We calculate the density of ZrMnO3 (R3c) with rigid-ion Morse in LAMMPS at several values of the biaxial strain in the (0001) plane until it equals 5.377 g/cm³ within 0.008 g/cm³. The available settings are -3, -2, -1 and 0 %, and no others.

The run at 0 % comes out at 5.218 g/cm³. Stretching a crystal usually lowers its density. With the value too low, the search moves to -1 %, which gives 5.271 g/cm³. The last two runs, joined by a straight line, point to about -3.0 %. At -3 %, the closest available, the result is 5.382 g/cm³. This lies within the tolerance. Done after three runs.